Searching crystals of three elements for a given elastic constant C12

Among 9 crystals of three elements, one with an elastic constant C12 of 36.26 GPa is sought, within 2.00 GPa. The elastic constant C12 comes from MACE-MPA-0+D3(BJ) runs in MACE, one candidate after the other.

Below is the mean nearest-neighbour distance for each candidate, as found in earlier calculations.

```
candidate	mean nearest-neighbour distance (Å)
SiSeS (P3m1)	2.3569
Al3Ga5Se8 (P3m1)	2.4487
MgZnSe2 (R3m)	2.4938
Ga3In5S8 (P3m1)	2.4714
ZnSe3C (R-3c)	2.0225
Mg4ZnO5 (I4/mmm)	2.1025
Al2SbAs (R3m)	2.4990
Zr2SeS3 (P-3m1)	2.5810
La2ZnO4 (I4/mmm)	2.1378
```

In earlier results for crystals of three elements, mean nearest-neighbour distance and elastic constant C12 mostly move in opposite directions. A candidate with a larger mean nearest-neighbour distance is therefore expected to have a lower elastic constant C12.

For SiSeS, the first candidate, the elastic constant C12 comes out as 56.75 GPa. Above the target. Zr2SeS3 has a larger mean nearest-neighbour distance, 2.5810 Å, and gives 27.20 GPa. A linear estimate from the last two results gives a mean nearest-neighbour distance of about 2.5123 Å. The closest remaining candidate is Al2SbAs, with 2.4990 Å. It gives 48.04 GPa. The search stops here. Judging by the results and the rule that guided the search, a crystal with 36.26 GPa should have a mean nearest-neighbour distance from 2.4990 Å to 2.5810 Å. No candidate still untried has a mean nearest-neighbour distance in that window. The closest was Zr2SeS3, with 27.20 GPa.